For W2Mo5N7 (P-6m2), we seek the biaxial strain in the (0001) plane at which the volume per atom equals 10.25 Å³ within 0.02 Å³, using PBEsol calculations in VASP 6.6.1. For reference, the available settings are 0, +1, +2 and +3 %, and no others.

We begin at 0 %, which gives 9.98 Å³. A value that is too low calls for a change of setting, and stretching a crystal usually gives it more volume. The next choice is +1 %, with a result of 10.12 Å³. A linear estimate based on the two most recent runs points to about +1.9 %. Running at the nearest setting, +2 %, gives 10.26 Å³. The value is now close enough to 10.25 Å³, and the search ends after three runs.

Each run mentioned above is listed here, from first to last.

\begin{tabular}{lr}
\hline
strain (\%) & volume per atom (Å³) \\
\hline
0 & 9.98 \\
1 & 10.12 \\
2 & 10.26 \\
\hline
\end{tabular}